Target for Al5BN6 (R3): minimum direct gap of 4.498 eV, tolerance 0.010 eV. The setting varied is biaxial strain in the (0001) plane. Calculations use PBEsol in SIESTA 5.4.2. We can compute at -0.5, 0, +0.5 and +1 %, and at no setting in between.

The first calculation, at 0 %, returns 4.406 eV. Too low, and the direction is not yet known. Second run at +0.5 %: 4.308 eV. The last two runs put the target at about -0.47 % on a straight line. The closest setting, -0.5 %, gives 4.504 eV. The target is met within tolerance after three runs. No further runs.